We want the pressure at which MoPbO3 (cubic perovskite) has a minimum optical phonon frequency of 41 cm⁻¹. A tolerance of 1 cm⁻¹ is allowed. The runs use PET-OMAD-S in UPET. The setting is limited to a fixed set. It can take 0, 2, 4 and 6 GPa, and nothing in between.

We start at 0 GPa. The result is 32 cm⁻¹. As the first run was made at an end of the range and fell short, there is just one direction left to explore. Trying 2 GPa gives 41 cm⁻¹. This meets the target of 41 cm⁻¹. The search took two runs.